Among 8 crystals that contain boron, we seek a mean nearest-neighbour distance of 2.053 Å, allowing a deviation of 0.030 Å. Calculations with LDA in VASP proceed one candidate at a time.

We know the mean atomic mass of all candidates in advance, as the table below shows.

| candidate | structure | mean atomic mass (u) |
|---|---|---|
| AlGaB3P3N2 | Cm | 25.0 |
| BN | wurtzite | 12.4 |
| AlBSb2 | P-4m2 | 70.3 |
| Al3BN4 | P-43m | 18.5 |
| GaBSb2 | R3m | 81.0 |
| AlBPN | P-6m2 | 20.7 |
| Al4InBN6 | P3m1 | 26.5 |
| Nb2BC | R-3m | 52.2 |

For crystals that contain boron, previous results indicate that mean atomic mass and mean nearest-neighbour distance mostly rise together, so that a higher mean atomic mass points to a larger mean nearest-neighbour distance. This serves as a guide in the search. We take Al3BN4 first and obtain a mean nearest-neighbour distance of 1.725 Å. Since the result falls short of the target, the next candidate has a higher mean atomic mass. We take Nb2BC (52.2 u) and find 2.236 Å. Too high a value calls for a lower mean atomic mass. With 26.5 u, Al4InBN6 fits, and its calculation yields 1.818 Å. After three runs, the search ends without a match. The results so far, together with the rule that guides the search, place the wanted crystal at a mean atomic mass between 26.5 u and 52.2 u, but none of the untried candidates falls in that range. The closest result belongs to Nb2BC, at 2.236 Å.